You wanted to know what isotropic strain brings the volume per atom of KNbO3 (P4mm) to 15.09 Å³, give or take 0.10 Å³. I ran r2SCAN calculations in the unnamed plane-wave code to find out. We can run at -0.28, 0, +0.38, +2.59 and +5.01 %, but not at anything in between or beyond those.

A first calculation at +0.38 % came out at 13.13 Å³. So far the value had come out too low. As a stretched lattice has more volume per atom, the sensible next step was +2.59 %, and that run gave 14.02 Å³. A straight line through the last two runs reaches the target at about +5.25 %. The nearest available setting is +5.01 %, which gave 15.03 Å³. That falls within the tolerance, so no further runs were needed.